**Finding the biaxial strain in the (0001) plane that gives Fe3PO7 (R3m) the wanted density**

Using PET-OMat-S in UPET, we look for the biaxial strain in the (0001) plane at which Fe3PO7 (R3m) reaches a density of 3.951 g/cm³, allowing 0.005 g/cm³ either way. Only a fixed set of settings is available for runs, namely -2.25, -1.5, -0.75 and 0 %.

Starting at 0 %, we get 3.861 g/cm³. The value so far is too low. Since stretching a crystal usually lowers its density, the next setting to try is -1.5 %, and it gives 3.922 g/cm³. From a straight line through the last two points, the target should be at roughly -2.21 %. At -2.25 %, the nearest setting, we get 3.954 g/cm³. That lands within the tolerance, so we are done after three runs.